Which of 9 crystals with the rutile structure has a maximum zone-centre phonon frequency without LO shift of 428 cm⁻¹, within 20 cm⁻¹? The maximum zone-centre phonon frequency without LO shift is calculated for one candidate at a time with PBE in VASP 6.6.1. For each candidate, the table lists the volume per atom obtained in earlier calculations.

| candidate | volume per atom (Å³) |
|---|---|
| CdF2 | 16.131 |
| ZrO2 | 13.085 |
| Ti2N | 12.417 |
| HfO2 | 12.677 |
| CoF2 | 11.960 |
| PbO2 | 14.833 |
| SiO2 | 8.046 |
| MgCl2 | 22.448 |
| PbCl2 | 34.494 |

A guide for the search comes from earlier results for crystals with the rutile structure. Within this group, a larger volume per atom mostly goes with a lower maximum zone-centre phonon frequency without LO shift. The first run is for HfO2 and gives 777 cm⁻¹. Because the last result exceeds the target, MgCl2 is taken next for its larger volume per atom of 22.448 Å³. Its result is 308 cm⁻¹. The result lies below the target, which points to a smaller volume per atom. The next candidate is CdF2, with 16.131 Å³, and it gives 431 cm⁻¹. The result matches the target of 428 cm⁻¹ within the tolerance, and this crystal is the one sought. The search ends after three runs.